The aim is to find the biaxial strain in the (001) plane at which Si3GeO8 (Immm) has a mean nearest-neighbour distance of 1.7646 Å, to within 0.0020 Å. Calculations were carried out with PBEsol in VASP. Calculations are available only at -1.5, -0.75, 0, +0.75 and +1.5 %.

A first calculation at -0.75 % gives a value of 1.7720 Å. So far the value is too high. It is known that stretching a crystal usually moves its atoms apart. The search therefore continues with -1.5 %, and the result is 1.7633 Å. This result is close enough to the target, within the stated tolerance, and the search ends at this point.